### Finding the strain along [001] under uniaxial stress at which CaZrIn10Rh2 (Pmmm) reaches a target volume per atom

The aim was to find the strain along [001] under uniaxial stress that brings the volume per atom of CaZrIn10Rh2 (Pmmm) to 23.00 Å³, within a tolerance of 0.02 Å³, on the basis of optB88-vdW calculations carried out in CP2K. Runs can be carried out only at -3.6, -2.4, -1.2 and 0 %, with no intermediate settings.

The search starts at 0 % with a result of 23.23 Å³. So far the value is too high. It is known that stretching a crystal usually gives it more volume, and the search therefore continues with -1.2 %, for which we obtain 23.12 Å³. The linear estimate based on the last two runs is about -2.5 %, and the closest setting that can be used, -2.4 %, gives 23.01 Å³. This agrees with the target of 23.00 Å³ within the tolerance, and the search therefore ends here.